The search ran over 9 crystals of two elements, looking for a Debye temperature of 369 K within 6 K. Candidates were calculated one after another with EAM in LAMMPS.

Here is the mean nearest-neighbour distance for each candidate, as known from earlier calculations.

```
candidate,mean nearest-neighbour distance (Å)
TaCu5 (P6_322),2.5585
Fe5Co2 (Fmmm),2.4580
Fe5Cu3 (I4/mmm),2.5549
FeCo3 (C2/m),2.5078
NiAg3 (P-6m2),2.7392
Ni3Pd (Imm2),2.5453
CoAu (P4/mmm),2.6812
WMo (P4/mmm),2.7365
CoPd8 (I4/mmm),2.6981
```

For crystals of two elements, earlier results suggested that when the mean nearest-neighbour distance was larger, the Debye temperature was mostly lower. That steered the choice.

1. We started with Fe5Cu3, which gave 293 K.
2. The value was too low. Next came Fe5Co2, a crystal with a smaller mean nearest-neighbour distance (2.4580 Å), and it gave 441 K.
3. We drew a straight line through the last two points, which hit the target at a mean nearest-neighbour distance of about 2.5051 Å. The closest remaining candidate was FeCo3 (2.5078 Å), and it came out at 366 K.

That result met the target, and we were done after three runs.